This search aimed to find the strain along [100] under uniaxial stress that brings the volume per atom of Zn2SeS (Cm) to 21.521 Å³, within 0.008 Å³. All runs used Stillinger-Weber in LAMMPS 22 Jul 2025. Runs were only possible at -1, -0.5, 0, +0.5 and +1 %.

We started at 0 %, which gave 21.446 Å³. Because stretching a crystal usually gives it more volume and the last result was too low, the next setting followed directly: +1 %. Its run gave 21.526 Å³.

With that, the target was met and the search was closed. Exactly 21.521 Å³ would lie at about +0.938 %, interpolated between the runs.